This example asks at which strain along [0001] under uniaxial stress the mean nearest-neighbour distance of Co2Ir (CdI2 type) equals 2.4554 Å, to within 0.0030 Å. We answer it by calculations in VASP 6.6.1 with PBEsol. Calculations are available only at the following settings: -2.4, -1.2, 0, +1.2 and +2.4 %.

The first run, at 0 %, gives 2.4744 Å. The value so far is too high. Since stretching a crystal usually moves its atoms apart, the next setting should lie on the side this indicates, so we try −2.4 %. It gives 2.4401 Å. If we draw a straight line through the last two results, it meets the target near −1.3 %. We run at −1.2 %, the closest setting available, and obtain 2.4572 Å. This meets the target. At −1.2 % the value is 2.4572 Å, and the search took three runs.

The table below lists all of these runs in the order in which they were made.

```
strain (%)	mean nearest-neighbour distance (Å)
0	2.4744
-2.4	2.4401
-1.2	2.4572
```